This section determines the biaxial strain in the (0001) plane at which GaInSbP (P3m1) has a strain normal to the plane of -0.921 %, to within 0.100 %, using PBEsol calculations in VASP 6.6.1. Only a fixed set of settings could be run, namely -2, -1, +1 and +2 %.

I began at -1 %, which gave 0.585 %. It is known that a crystal that is stretched in a plane usually gets thinner across it. Because the current value was too high, this pointed to +2 % as the next setting, and the run there gave -0.965 %. With this value inside the tolerance, I ended the search, having made two runs.